Using Quantum ESPRESSO with PBE, we search for the thickness of a film with (110) faces at which the electron affinity of ZnBeO2 (I-42d) equals 3.589 eV, allowing 0.005 eV. Runs can be performed at 4.6, 6.1, 7.6 and 9.1 Å, but not at any intermediate setting.

A first run at 4.6 Å gives 3.511 eV. Our first choice was an extreme setting, and its result was too low. All remaining candidates therefore lie on one side, and 7.6 Å comes next, with a result of 3.591 eV. This lies within the tolerance, which completes the search.